## How the strain along [110] under uniaxial stress can be chosen to give BAs (zinc blende) a required minimum direct gap

Our question concerns BAs (zinc blende): for which strain along [110] under uniaxial stress is its minimum direct gap equal to 3.07 eV, within a tolerance of 0.02 eV? We answer it by calculation, using VASP with PBEsol. It should be kept in mind that runs are possible at -2.25, -1.5, -0.75 and 0 % and at no other settings.

To begin with, we try 0 %, and the result is 3.24 eV. Since the first run sat at the edge of the available settings and its value was too high, the remaining settings all lie on one side. Of these, -0.75 % is tried next and gives 3.12 eV. We moved the right way, but not far enough. The next run is therefore at -1.5 %, further on, and gives 3.00 eV. This search finds no suitable setting. The target of 3.07 eV lies between the results of the neighbouring settings -1.5 % and -0.75 %, and both are outside the tolerance. The result of -0.75 %, 3.12 eV, is the closer one. If we draw a straight line between the two results, it reaches the target at about -1.06 %.